The share of Te replaced by Se required for the density of FeTe2 (Pnnm) to reach 7.46 g/cm³, within a tolerance of 0.05 g/cm³, is located by a series of r2SCAN runs in VASP 6.6.1. The search was confined to the discrete settings 0, 25, 50, 75 and 100 %.

At 25 %, a value of 7.93 g/cm³ is obtained.
The result is too high. Since a single run does not indicate which direction to take, a further calculation at 75 % is made, yielding 7.47 g/cm³.
The result falls within the tolerance, and the search was terminated at this point.